On the choice of biaxial strain in the (10-10) plane that gives BaGe3SnO9 (P-6c2) a desired density

For BaGe3SnO9 (P-6c2), the aim is to find the biaxial strain in the (10-10) plane at which the density comes to 4.629 g/cm³ within 0.009 g/cm³. Calculations with MACE-MPA-0, carried out in MACE 0.3.16, settle the matter. The search is confined to the settings 0, +1.2, +2.4 and +3.6 %, since these are the only ones at which a run can be made.

The first run, at +1.2 %, gives 4.572 g/cm³. It is known that stretching a crystal usually lowers its density. With the current value too low, this fixes the side on which the search must continue, and the run with 0 % returned 4.631 g/cm³. With 4.631 g/cm³ at 0 %, the target of 4.629 g/cm³ is met, and the search ends after two runs.